We search for the biaxial strain in the (001) plane that brings the mean nearest-neighbour distance of LuZn (CsCl type) to 2.962 Å within 0.001 Å, using PBEsol in VASP 6.6.1. The setup permits calculations at -2.4, -1.6, -0.8 and 0 % and at no other settings.

The search begins at 0 %, which gives 2.974 Å. The current result is too high, and stretching a crystal usually moves its atoms apart. The search therefore tries −1.6 % next and obtains 2.961 Å.

The result lies within the tolerance, which ends the search after two runs. Between the calculated points, the value reaches exactly 2.962 Å at roughly −1.477 %.